Aim: find the pressure at which the change in volume per atom of SrSnO3 (Imma) reaches -3.1 %, within 0.2 %. Calculations with PBEsol in VASP answer this. Only the settings 2.5, 5, 7.5 and 10 GPa can be computed.

Start at 10 GPa. The run gives -5.6 %.

Run 1 was at an end of the available range. The value was too low. The search continues on the one remaining side. Setting 5 GPa gives -3.0 %.

This is close enough. The search stops.